Setting strain along [100] under uniaxial stress to obtain a target mean nearest-neighbour distance for Ag2PdSn (Pm)

The aim was to find the strain along [100] under uniaxial stress at which the mean nearest-neighbour distance of Ag2PdSn (Pm) reached 2.813 Å, within 0.001 Å. Calculations with PBEsol in SIESTA 5.4.2 were used to answer this. The workflow allowed runs at -0.8, 0, +0.8 and +1.6 % and at no other settings.

At 0 %, the first run gave 2.821 Å. As the value exceeded the target and one run could not show the direction, a second run was made at +1.6 %. It returned 2.802 Å. Following a straight line through the last two points, the target was expected at about +0.67 %. The next run, at +0.8 %, gave 2.813 Å. With the result within the tolerance around the target of 2.813 Å, the search was complete after three runs.